For InSe (rock salt) we search for the share of In replaced by Al that gives a density of 4.409 g/cm³ within 0.100 g/cm³. Each run is an AM05 calculation in VASP. The setup allows runs at 0, 25, 50, 75 and 100 % and at nothing in between.

Starting point: 25 %, which gives 6.035 g/cm³. Too high, but one point says nothing about the direction. A second run at 50 % gives 5.556 g/cm³.

The value moved toward the target but did not reach it, so we push on to 75 %. The result is 5.042 g/cm³. Right direction, too small a step. So we continue to 100 % and get 4.468 g/cm³. This is within the tolerance, and the search is complete after four runs.